I ran PBEsol in VASP 6.6.1 to find the pressure at which ZrWN2 (P4/mmm) reaches a lattice parameter c of 4.4027 Å. The tolerance was 0.0010 Å. I can only run it at 0, 1.5, 3 and 4.5 GPa.

Starting at 3 GPa, I got 4.4091 Å. Right now the value is too high. Since pressure usually shortens the lattice parameters, I moved to 4.5 GPa. The value there is 4.4025 Å. This is close enough to 4.4027 Å. The search ends after two runs. For exactly 4.4027 Å, interpolation between the runs gives about 4.45 GPa.